Selection of a crystal with a specified maximum zone-centre phonon frequency without LO shift from crystals that contain tin

The search concerned 9 crystals that contain tin. A maximum zone-centre phonon frequency without LO shift of 549.39 cm⁻¹, with a tolerance of 9.00 cm⁻¹, was to be found, and the candidates were calculated one at a time at the PET-MAD-S 1.6+D3(BJ) level with UPET 0.3.1. For each candidate, the volume per atom was determined in earlier calculations. These values are listed in the following table.

\begin{tabular}{lrr}
\hline
candidate & structure & volume per atom (Å³) \\
\hline
SnSeS & P3m1 & 24.4 \\
SnC & zinc blende & 15.9 \\
ZrSnSe3S & Cm & 25.4 \\
W2SnSe2S4 & Cm & 20.6 \\
SnS2 & CdI2 type & 22.9 \\
SnPbBiP & R3m & 37.3 \\
GeSnSe3S & P3m1 & 23.7 \\
Cs2SnF6 & Fm-3m & 20.8 \\
Si3SnC4 & P3m1 & 11.6 \\
\hline
\end{tabular}

Earlier results for crystals that contain tin show that those with a larger volume per atom mostly have a lower maximum zone-centre phonon frequency without LO shift. This is used to guide the choice of candidates.

For SnS2, calculated first, the result was 353.70 cm⁻¹.

Since the last result was too low, a candidate with a smaller volume per atom was taken. For SnC (15.9 Å³), 551.03 cm⁻¹ was obtained.

The target of 549.39 cm⁻¹ is thus met within the tolerance, and the search is concluded after two runs.